The density of states near the Fermi level of GePbSe3 (P3m1) should come to 0.44 states/eV per atom, within 0.01 states/eV per atom. I search over the biaxial strain in the (0001) plane, with rVV10 in the unnamed plane-wave code. Only -3, -1.5, 0, +1.5 and +3 % can be computed, so I stay with those.

I begin with -3 % and get 0.37 states/eV per atom. I started at one end of the available settings and the value was too low. Every remaining setting lies on one side. With -1.5 % the value is 0.40 states/eV per atom.

A linear estimate gives about +0.5 %. I take 0 %, the nearest setting, and get 0.44 states/eV per atom. This is close enough to 0.44 states/eV per atom. The search ends after three runs.